For 10 crystals of two elements, the maximum lasting d-shell moment is computed candidate by candidate with PBEsol+DMFT in w2dynamics until one reaches 0.14 μB within 0.01 μB. Geometries were taken from a preceding PBEsol relaxation. DMFT describes the paramagnet at 600 K. From earlier calculations, the candidates have the following maximum instantaneous d-shell moments:

```
candidate,structure,max. instantaneous moment of a d shell (μB)
Mo3Ge,Pm-3n,1.7
Ni2Ir7,P-31m,1.1
NbSi2,Fddd,1.7
V3N,P-6m2,2.0
V8Cr,I4/mmm,2.0
NbS,WC type,1.7
VSi2,Fddd,1.8
Al3Pd5,Cmmm,0.7
Mn2B,I4/mcm,2.0
Co2Si,P6_3/mmc,1.4
```

Candidates are ordered using a trend found earlier for crystals of two elements, in which a larger maximum instantaneous d-shell moment mostly goes with a larger maximum lasting d-shell moment.

The first candidate, Mn2B, gives a maximum lasting d-shell moment of 0.35 μB. This is above the target, so the next candidate has a smaller maximum instantaneous d-shell moment: Co2Si, with a maximum instantaneous d-shell moment of 1.4 μB. It gives 0.26 μB. The next candidate, Ni2Ir7, has a smaller maximum instantaneous d-shell moment of 1.1 μB, chosen because the last result was too high. Its result is 0.15 μB. The crystal therefore matches the target of 0.14 μB within tolerance, after three runs.